The biaxial strain in the (001) plane is varied until the mean nearest-neighbour distance of SiGe5N8 (Pm) lies within 0.0008 Å of 1.8132 Å. The mean nearest-neighbour distance is obtained with PET-OMAD-S in UPET 0.3.1. Only the settings 0, +1, +2 and +3 % are available for calculation.

A first calculation at 0 % gives 1.8067 Å.

The search has so far given a value that is too low. We used the fact that stretching a crystal usually moves its atoms apart to choose the next setting. That setting is +2 %. The result is 1.8190 Å.

A linear estimate from the last two runs places the target near +1.1 %. The run at +1 %, the nearest available setting, gives 1.8132 Å.

The target is met at +1 %, with 1.8132 Å. In total, three runs were made.